We search 9 crystals that contain tin for one with an effective hole mass of 1.46 mₑ, within 0.04 mₑ. Each candidate is calculated separately with r2SCAN in the unnamed plane-wave code. Before the calculations, the structures were relaxed with rVV10.

The table lists the band gap of each candidate from earlier calculations.

\begin{tabular}{lrr}
\hline
candidate & structure & band gap (eV) \\
\hline
Ge3SnTeSe3 & Pm & 0.859 \\
CdSn3O4 & P4mm & 0.735 \\
ZnSn3O4 & P4mm & 1.488 \\
Sn2S3 & Pnma & 0.715 \\
Ge6Sn2TeSe6S & Cm & 0.978 \\
HfGe3Sn2O9 & P4mm & 1.810 \\
GeSnS2 & Pmc2\_1 & 1.266 \\
GeSnF4 & P2\_1 & 4.144 \\
Ge7SnSe7S & Pm & 0.924 \\
\hline
\end{tabular}

Earlier results for crystals that contain tin show that a larger band gap mostly goes with a larger effective hole mass. This guides the choice.

We calculate CdSn3O4 first and get 0.90 mₑ.

Since the result is too low, the next candidate has a larger band gap: HfGe3Sn2O9, at 1.810 eV, giving 1.47 mₑ.

The result meets the target of 1.46 mₑ, so this is our crystal.